The target is an ionisation energy of 4.6 eV, within 0.1 eV, among 14 films with (100) faces. Calculations with PBE in CP2K were done for one candidate at a time. The crystal structures had already been relaxed with PBEsol before these calculations were done. For each of the candidates, the band gap is known from previous calculations. These values are given below.

```
candidate         crystal structure    film  band gap (eV)
SrTiO3(100)                  I4/mcm   8.2 Å            2.5
Al2O3(100)                     C2/m   5.7 Å            4.3
Zn2TeSe(100)                 Pmn2_1   6.2 Å            2.2
MgSiO3(100)                    Pnma   9.9 Å            3.5
YTaO4(100)                     P2_1  10.2 Å            3.0
Bi2Se2O(100)                 P4/nmm   4.0 Å            1.1
LiGeBO4(100)                    I-4   6.8 Å            2.5
NbAlO4(100)                    C2/m  11.6 Å            3.3
ZnGeN2(100)                  Pna2_1  13.6 Å            1.1
BaHCl(100)                   P4/nmm   8.7 Å            3.6
LaNbSi2O8(100)                I-4m2  10.3 Å            2.4
Sc2GeTe2Se2(100)               Imm2  11.2 Å            0.4
Ga3SbAs2(100)                 I-4m2  10.3 Å            0.5
Si2GeC(100)                  Pmn2_1   8.4 Å            0.4
```

For films with (100) faces, earlier results suggest that a larger band gap usually goes with a higher ionisation energy. This trend helped to decide which candidate to try next. For the first candidate, ZnGeN2(100), the ionisation energy is 5.5 eV. The value is above the target, so the next candidate has a smaller band gap. This is Sc2GeTe2Se2(100) (0.4 eV), which gives 4.6 eV. Since this is within the tolerance, the search ended here with the crystal that was being looked for, having needed two runs.